At which thickness of a film with (001) faces does LiAlO2 (P4_12_12) have a band gap of 3.875 eV, within 0.010 eV? We answer this question with PBEsol calculations in Quantum ESPRESSO 7.5. The calculations are possible at 4.7, 7.8, 11 and 14.1 Å and at no other setting.

The search starts at 14.1 Å, where the result is 3.913 eV. I start at one end of the range, and the result is too high. This leaves settings on one side only. With 7.8 Å, the value becomes 3.798 eV. With the target enclosed by the runs at 7.8 Å and 14.1 Å, we move to 11 Å between them and find 3.878 eV. This meets the target of 3.875 eV within the tolerance, and the search finishes after three runs.

Here are all the runs described above, listed from first to last:

```
thickness (Å)  band gap (eV)
14.1                   3.913
7.8                    3.798
11                     3.878
```